# Locating the strain along [1-100] under uniaxial stress at which CaMg2Sb2 (P-3m1) attains a target minimum direct gap

For CaMg2Sb2 (P-3m1), the strain along [1-100] under uniaxial stress required for a minimum direct gap of 1.22 eV within 0.01 eV is located by successive PBE runs in FLEUR. Calculations are available only at the following settings: -1.2, 0, +1.2 and +2.4 %.

The first setting, +1.2 %, yields 1.30 eV. Too high. To determine the trend, a second run is made at 0 %, yielding 1.39 eV. Taking the last two results as linear gives about +2.3 % for the target. The nearest available setting is +2.4 %, with 1.22 eV. As this is within tolerance of the target value, no further runs are needed.